Among 8 crystals of space group P3m1, we want one whose elastic constant C33 comes to 92.4 GPa, within 10.0 GPa. Calculations run one candidate at a time with PET-OMAD-S in UPET.

For each candidate, the mean nearest-neighbour distance from earlier calculations is as follows.

| candidate | mean nearest-neighbour distance (Å) |
|---|---|
| MgCd2SeS2 | 2.5013 |
| AlGaBP3 | 2.1603 |
| MgCd3Te2S2 | 2.5942 |
| GeSn | 2.6240 |
| Mg3TeS2 | 2.4962 |
| HgSnAsN | 2.2616 |
| ZrTiNbN3 | 2.1715 |
| WMoCO | 1.9990 |

For crystals of space group P3m1, earlier calculations suggest that the mean nearest-neighbour distance and the elastic constant C33 tend to move in opposite directions: a larger mean nearest-neighbour distance mostly means a lower elastic constant C33. That guides which candidate to try.

1. The first candidate is ZrTiNbN3, and its elastic constant C33 comes out as 371.7 GPa.
2. The result is too high, so the next mean nearest-neighbour distance should be larger. MgCd3Te2S2 has 2.5942 Å. It gives 77.0 GPa.
3. Too low a value calls for a smaller mean nearest-neighbour distance. The candidate MgCd2SeS2, with 2.5013 Å, is calculated next and gives 87.5 GPa.

This is the crystal we were looking for, so the search stops here.